Task: find the share of Si replaced by Ge at which the Young's modulus of Si (diamond) reaches 123 GPa, within 2 GPa. Each trial is a PBE calculation in CP2K. Runs can only be set up at the following settings: 0, 37.5, 62.5, 75 and 100 %.

The search begins at 37.5 %, which gives 141 GPa. Next, to find out which way to move from a value that is too high, we run at 0 %: 157 GPa.

Next, a linear estimate from the last two runs gives about 80 %, so the run is made at 75 %. It gives 122 GPa. The target of 123 GPa is now met within the tolerance, and the search is complete.